### Selecting from crystals of four elements by formation energy

The target is a formation energy of -1.6524 eV/atom within 0.0600 eV/atom. Candidates are 10 crystals of four elements, calculated successively with PBEsol in GPAW. The table gives the known mean atomic mass of every candidate.

| candidate | structure | mean atomic mass (u) |
|---|---|---|
| CdAgPO4 | Cmcm | 45 |
| LaLuBiSb | R3m | 161 |
| K9Te3HF2 | P-3m1 | 52 |
| Ba2Hf2Bi3Br3 | P-6m2 | 150 |
| Ti2FeSeO3 | Cm | 40 |
| NiCu2Ag3Sn2 | Pm | 93 |
| ZrTiTaN3 | P-3m1 | 60 |
| Li6IBrCl4 | Cmmm | 33 |
| Al8Cd2NiPt | P2/m | 58 |
| FeCu2SnS4 | I-42m | 54 |

Guided by earlier results, in which crystals of four elements with a higher mean atomic mass mostly show a higher formation energy, the search proceeds accordingly.

We start with NiCu2Ag3Sn2, whose formation energy comes out as 0.0140 eV/atom. This is too high, so a crystal with a lower mean atomic mass follows: Li6IBrCl4 (33 u), giving -1.7292 eV/atom. A straight line through the last two results puts the target at a mean atomic mass of about 36 u. Of the remaining candidates, Ti2FeSeO3 (40 u) comes nearest and gives -1.9542 eV/atom. Against the rule of thumb, the value for Ti2FeSeO3 moved away from the target. The mean atomic mass is therefore only a partial guide, and the search proceeds. Since the value lies below the target, we turn to ZrTiTaN3, whose mean atomic mass is higher at 60 u. It gives -1.6423 eV/atom. With this result, the crystal matching -1.6524 eV/atom is found.